For WMoO4 (P-6m2), the biaxial strain in the (0001) plane is varied until the band gap equals 1.17 eV within 0.04 eV. Each run is a PBE+D3(BJ) calculation in GPAW. Calculations can be carried out for -3, -2, -1 and 0 % only, and at no other setting.

A first calculation at 0 % returns 0.43 eV. The first run used an end setting of the range and the result was too low. Only settings on one side remain. The next run uses -2 %, which gives 0.89 eV. From a straight line through the two latest results, the target falls at roughly -3.2 %. The closest available setting is -3 %. It yields 1.16 eV. This is within tolerance of the target, and the search ends.